The biaxial strain in the (0001) plane is sought at which CaGaAgSb2 (P3m1) has a strain normal to the plane of 0.939 %, within 0.200 %, using calculations with PBEsol in VASP. Runs could be performed at -2, -1, +1 and +2 % and at no other settings.

A first calculation at -2 % gives 1.887 %. It is known that a crystal that is stretched in a plane usually gets thinner across it. As the current value is too high, the next run uses +1 % and gives -0.915 %. Drawn through the last two runs, a straight line meets the target at about -1.0 %. The next run is at -1 %, the nearest setting, and gives 0.921 %. With 0.921 % at -1 %, the target is met after three runs.